# Matching a wanted minimum direct gap across crystals that contain molybdenum

This workflow searches 13 crystals that contain molybdenum for one whose minimum direct gap equals 0.66 eV to within 0.03 eV, calculating candidates one after another with LDA in SIESTA.

Earlier calculations already provide the formation energy for every candidate, and these values are collected in the following table.

```
candidate,formation energy (eV/atom)
Mo2TeSe3 (P3m1),-0.5828
Mo2Te3Se (P-6m2),-0.3569
Mo4Te3Se5 (Pm),-0.5008
Mo4Se5S3 (P3m1),-0.9124
Mo2TeS3 (Imm2),-0.9244
CaMoO4 (I4_1/a),-3.0361
W3MoO12 (Cm),-2.4711
W3MoSe2S6 (Imm2),-1.0654
WMoTe3S (Imm2),-0.3084
W2Mo2Se7S (P3m1),-0.6671
MoSe2 (P6_3/mmc),-0.6899
Mo4Te2Se3S3 (Pm),-0.7290
WMo3Te8 (Pmm2),-0.2000
```

Earlier results for crystals that contain molybdenum indicate that a higher formation energy mostly goes with a smaller minimum direct gap, and the workflow uses this to choose among the candidates.

Beginning with W2Mo2Se7S, the workflow obtains a minimum direct gap of 0.95 eV. With the last result too high, WMoTe3S is chosen next for its higher formation energy of -0.3084 eV/atom. Its calculation gives 0.48 eV. Following a straight line through the previous two results, the target should lie at a formation energy near -0.4458 eV/atom. Of the crystals not yet calculated, Mo4Te3Se5 (-0.5008 eV/atom) is closest, giving 0.89 eV. The linear estimate from the last two results is a formation energy of about -0.3929 eV/atom. Among those left, Mo2Te3Se lies closest (-0.3569 eV/atom) and gives 0.68 eV. This crystal is therefore the one the search was looking for, and the search ends after four runs.